**Matching a wanted lattice parameter a for GaGe2SbTe5 (P3m1) by adjusting the share of Te replaced by Se**

For GaGe2SbTe5 (P3m1), which share of Te replaced by Se brings the lattice parameter a to 4.129 Å, within 0.010 Å? Each trial is an rVV10 calculation in the unnamed plane-wave code. The available settings are 0, 20, 60, 80 and 100 %. There are no runs at any other setting.

Starting point: 80 %, which gives 4.075 Å. 20 % next, since the result is too low and a single run shows no direction. It gives 4.220 Å. A linear estimate from the last two runs gives about 58 %. The closest available setting is 60 %, and it gives 4.130 Å. That meets the target of 4.129 Å within the tolerance, which ends the search.